Finding the biaxial strain in the (11-20) plane for a target strain normal to the plane in HfMoN2 (P-3m1)

This search concerns HfMoN2 (P-3m1) and its strain normal to the plane. The target is 1.21 %, with a tolerance of 0.10 %. The setting to vary is the biaxial strain in the (11-20) plane, and the runs use r2SCAN in VASP 6.6.1. We can run calculations at the following settings only: -1.6, -0.8, +0.8 and +1.6 %.

The search starts at +0.8 %. The result is -0.57 %. At this point the value is too low. The relevant fact is that a crystal that is stretched in a plane usually gets thinner across it. This points to -1.6 % as the next setting. The run gives 1.27 %.

This is within the tolerance of the target. The search stops here. Exactly 1.21 % would lie at about -1.522 %. This follows from interpolating between the runs.